Finding the pressure that gives LuYAl2O6 (R32) the wanted volume per atom

We look for the pressure that gives LuYAl2O6 (R32) a volume per atom of 9.95 Å³, within 0.03 Å³. Each run is a MACE-MPA-0 calculation in MACE. Only the settings 0, 1.5, 3 and 6 GPa can be used for the runs.

Run 1 is at 0 GPa. We get 10.18 Å³.
So far the result is too high. We use a known fact here: pressure lowers the volume per atom. This points to 1.5 GPa, which gives 10.11 Å³.
A straight line through the last two points crosses the target near 4.9 GPa. The closest setting we can run is 6 GPa. It gives 9.89 Å³.
Between 1.5 GPa and 6 GPa the target must be crossed. So the next run is at 3 GPa. This gives 10.03 Å³.
Settings 3 GPa and 6 GPa sit next to each other. The target 9.95 Å³ falls between their results. Neither is close enough. The nearer one is 6 GPa, with 9.89 Å³. Drawing a line between them, we reach the target at about 4.7 GPa.

The table below lists all runs in the order in which they were made.

| pressure (GPa) | volume per atom (Å³) |
|---|---|
| 0 | 10.18 |
| 1.5 | 10.11 |
| 6 | 9.89 |
| 3 | 10.03 |